To find which of 12 crystals that contain lanthanum reaches a formation energy of -2.675 eV/atom within 0.100 eV/atom, the candidates are calculated one by one with PBEsol in Quantum ESPRESSO.

Earlier calculations give the volume per atom of each candidate, as listed below.

```
candidate,volume per atom (Å³)
LaCoAgGe2 (I-4m2),18.494
LiLaSnP2 (Pmmm),20.448
La3Ti2N3O4 (I-4m2),13.059
La2AlGaS6 (P4/mmm),20.134
LaAgSO (P4/nmm),17.988
LaScO3 (P2/m),13.788
LaMnAu2 (P4/mmm),20.055
LaYScAlO6 (R3),12.283
LaSc3 (Cu3Au type),26.242
La2Ta2O9 (C2/m),14.663
LaTaO4 (Cmc2_1),13.493
NaLaO2 (R-3m),15.954
```

The choice of the next candidate draws on earlier results for crystals that contain lanthanum: there, a larger volume per atom mostly accompanies a higher formation energy.

With La2AlGaS6 as the first candidate, the result is -1.306 eV/atom.

To bring the value down, the next candidate is La2Ta2O9, whose volume per atom is smaller at 14.663 Å³. The result is -2.894 eV/atom.

Drawing a straight line through the last two results places the target near a volume per atom of 15.418 Å³. The closest remaining candidate is NaLaO2, with 15.954 Å³, which yields -2.675 eV/atom.

With this result inside the tolerance, the search among crystals ends after three runs.